This search goes through 10 crystals that contain arsenic, calculating one band gap at a time with PBEsol0 in VASP, until one comes within 0.050 eV of 2.608 eV. The crystal structures were relaxed beforehand with r2SCAN, a different method from the one used for these calculations. The table below lists the mean atomic mass of each candidate, which is already known.

```
candidate	structure	mean atomic mass (u)
AlGaSbAs	P3m1	73.35
Al3AsP2	Imm2	36.30
Al3Ga3SbAs3P2	P31m	58.22
AlIn4As5	R3m	86.09
GaB2Sb2As	Imm2	68.30
B2AsP	Cm	31.88
In3AsP2	Imm2	80.22
AlIn2SbAs2	Cm	88.04
AlGaAsP	P3m1	50.65
Al2GaSb2As	Imm2	73.69
```

For crystals that contain arsenic, a higher mean atomic mass has mostly gone together with a smaller band gap in earlier results, and this helps us decide which candidate to try.

We begin with Al3AsP2. Its band gap comes out as 2.743 eV. Since the result is above the target, we look for a higher mean atomic mass. AlGaAsP, at 50.65 u, gives 2.610 eV. This result meets the tolerance, so this crystal is the one we wanted.